The search covers 9 crystals of space group Ima2. The goal is a bulk modulus within 3.0 GPa of 55.4 GPa, computed with SevenNet-0 in SevenNet 0.13.0 for one candidate after another.

The mean nearest-neighbour distance of every candidate is known from earlier calculations and listed below.

| candidate | mean nearest-neighbour distance (Å) |
|---|---|
| ZnCuO2 | 1.974 |
| HgSnTeSe | 2.846 |
| PtSnSeS3 | 2.459 |
| MgZn2CdO4 | 2.007 |
| Al2SbAs | 2.527 |
| GeSnSeS3 | 2.499 |
| Al3BSbAs3 | 2.293 |
| Al3InSbAs3 | 2.534 |
| GaInSb2 | 2.751 |

The choice follows a trend from earlier results for crystals of space group Ima2: where the mean nearest-neighbour distance is larger, the bulk modulus is mostly lower.

The search starts with GaInSb2, which yields 36.5 GPa.

The result lies below the target. A crystal with a smaller mean nearest-neighbour distance comes next, Al3InSbAs3 (2.534 Å), and gives 54.9 GPa.

That matches the target of 55.4 GPa, and the search among the crystals stops here.